To find an effective hole mass of 2.18 mₑ, within 0.02 mₑ, among 11 crystals that contain zinc, we calculate the effective hole mass of single candidates in turn, with PBE+D3 in VASP. Earlier calculations have already provided the minimum direct gap for all candidates. They are collected in the following table.

| candidate | minimum direct gap (eV) |
|---|---|
| ZnSiN2 (R-3m) | 2.827 |
| ZnBe3SeS3 (R3m) | 2.645 |
| ZnTe (zinc blende) | 1.242 |
| Mg4ZnO5 (Immm) | 3.547 |
| ZnCd3S4 (P-43m) | 1.296 |
| Sr2ZnP2 (Ibam) | 1.039 |
| MgZnTe2 (P3m1) | 1.439 |
| ZnCd3Se4 (P-43m) | 0.699 |
| ZnS (P6_3mc) | 2.182 |
| ZnCd3Te4 (P-43m) | 0.791 |
| ZnGeN2 (R-3m) | 1.024 |

For crystals that contain zinc, earlier results suggest that minimum direct gap and effective hole mass mostly rise together. A candidate with a larger minimum direct gap is therefore likely to have a larger effective hole mass, and we choose accordingly.

We begin with ZnGeN2, for which the calculation gives 0.63 mₑ. Too low, then, and so the next candidate should have a larger minimum direct gap. We take Mg4ZnO5 (3.547 eV) and find 2.18 mₑ. The search is finished, since this crystal comes close enough to 2.18 mₑ. It took two runs.